**Tuning the density of TiO2 (P6_222) by adjusting the share of Ti replaced by Ge**

The target is a density of 2.69 g/cm³ for TiO2 (P6_222), to within 0.07 g/cm³. Runs with LDA in CP2K 2026.2 at different values of the share of Ti replaced by Ge are used to locate it. The available settings for this search are 0, 33.3, 66.7 and 100 %, so the answer has to be taken from these alone.

The first run, at 66.7 %, gives 3.15 g/cm³. The value is above the target. Since one run alone does not indicate the direction, we try 0 %, which gives 2.32 g/cm³. Based on a linear estimate through the last two runs, the target should lie at about 30 %. At 33.3 %, the nearest available setting, the result is 2.69 g/cm³. Since this matches the target of 2.69 g/cm³ within the tolerance, no further runs are needed.

For reference, every run from the preceding steps is collected here in chronological order.

```
share replaced (%)  density (g/cm³)
66.7                           3.15
0                              2.32
33.3                           2.69
```